Strain normal to the plane of TiTa2NbC4 (Cm) as a function of biaxial strain in the (010) plane

At which biaxial strain in the (010) plane does the strain normal to the plane of TiTa2NbC4 (Cm) reach -1.462 %, within 0.200 %? PBE calculations in SIESTA are used to find out. Runs are restricted to -3, -1.5, +1.5 and +3 %, with no intermediate settings possible.

The search begins at +1.5 %, with a result of -0.809 %.

Because a crystal that is stretched in a plane usually gets thinner across it, a value that is too high points to +3 % as the next setting. That run gives -1.555 %.

This meets the target within the tolerance, which ends the search.

Between the runs, interpolation gives about +2.81 % for exactly -1.462 %.